**Crystals that contain gallium: picking one by its bulk modulus**

Among 12 crystals that contain gallium, we want the one that reaches a bulk modulus of 112.33 GPa, within 2.00 GPa. We compute the bulk modulus with PET-MAD-S 1.6 in UPET, one crystal after another.

Here is the formation energy for each candidate, taken from earlier calculations.

```
candidate           formation energy (eV/atom)
Al2Ga3SbAs4 (R3m)                      −0.4236
GaIn2As2N (Imm2)                       −0.1303
Ga2In4As3P3 (Cm)                       −0.3863
Mg3GaAs (Pm-3m)                         0.0415
Al2GaH9 (P-3m1)                         0.0904
Th3AlGa2Rh3 (Amm2)                     −0.9806
GaPb4 (I4/mmm)                          0.0652
Al2Ga2BiSb3 (Pmm2)                     −0.1825
GaIn5BiP5 (Pmm2)                       −0.2973
GaInAsN (Cm)                           −0.1275
GaIn4As2P3 (R3m)                       −0.3641
GaSb (rock salt)                        0.0634
```

If we look at earlier results for crystals that contain gallium, a higher formation energy mostly comes with a lower bulk modulus. We choose the next candidate with that in mind. The first candidate is GaIn2As2N, which gives 78.92 GPa. The result is below the target, so we go for a lower formation energy. With Ga2In4As3P3, at −0.3863 eV/atom, we get 62.92 GPa. The result for Ga2In4As3P3 moves away from the target, against the rule of thumb, so formation energy is not all that matters. We keep searching. Since we're below the target, we try Th3AlGa2Rh3, with its lower formation energy of −0.9806 eV/atom. It gives 111.43 GPa. That matches what we want, so this crystal is our answer.